# Searching crystals with the half-Heusler structure that contain carbon for a chosen lattice parameter a

Which of 12 crystals with the half-Heusler structure that contain carbon has a lattice parameter a of 4.9418 Å, within 0.0300 Å? We answer this by calculating the lattice parameter a with PBEsol in VASP, one candidate after the other. We already have the mean atomic mass for all candidates, as listed here.

```
candidate,mean atomic mass (u)
CuSiC,34.55
NiSnC,63.14
PdSiC,48.84
LiGaC,29.56
LiAlC,15.31
NiPbC,92.63
CoSiC,33.01
GaCuC,48.43
ZnAlC,34.79
AlInC,51.27
PtSiC,78.39
LiInC,44.59
```

Among crystals with the half-Heusler structure that contain carbon, a higher mean atomic mass has mostly gone with a larger lattice parameter a in earlier results, and the search uses this to choose the next candidate. The search begins with ZnAlC, whose lattice parameter a is 5.2464 Å. That is too high, so the next candidate has a lower mean atomic mass: LiAlC, with 15.31 u. It gives 4.8915 Å. The result is below the target. We move to a crystal with a higher mean atomic mass, LiGaC at 29.56 u, and obtain 4.9327 Å. Since this matches 4.9418 Å within the tolerance, the search ends with this crystal.